The pressure is to be found at which ZnSn4S5 (I4/mmm) has a lattice parameter c of 28.63 Å, within 0.07 Å. Calculations are done with r2SCAN+rVV10 in VASP 6.6.1. Runs can be performed at the following settings only: 0, 1.5, 3 and 4.5 GPa.

First, 0 GPa is tried, giving 29.28 Å.

So far the result is too high. It is known that pressure usually shortens the lattice parameters. The next setting was therefore 1.5 GPa, which gave 28.66 Å.

The target is reached within the tolerance, and the search is stopped.